Here we search for the biaxial strain in the (100) plane that gives NbPt3Se2S6 (P2/m) a mean nearest-neighbour distance of 2.4269 Å, within 0.0006 Å. Each run is a calculation with PBE+D3(BJ) in GPAW. The available settings are -3, -2, -1 and 0 %, and runs can only be done at these values.

Our first run is at 0 %. It gives 2.4318 Å. Our result is too high, so we need to move the setting. We know that stretching a crystal usually moves its atoms apart. That points us to −1 %, which gives 2.4270 Å. That is close enough to the target of 2.4269 Å, so the search stops here after two runs.